Adjusting pressure to reach a target band gap in SiH9C3Cl (P2_1/m)

This search looks for the pressure that brings the band gap of SiH9C3Cl (P2_1/m) to 6.501 eV within 0.020 eV. All runs use r2SCAN+rVV10 in the unnamed code. For now, the runs are limited to the settings 0, 0.5, 1 and 1.5 GPa.

The search begins at 0 GPa, which gives 6.377 eV. Too low at the extreme setting means the remaining settings are all on one side. The next run uses 1 GPa and returns 6.612 eV. Using a straight line through the two latest results gives about 0.53 GPa, and the run at 0.5 GPa, the nearest setting, gives 6.508 eV. The search is complete after three runs, since the value meets the tolerance.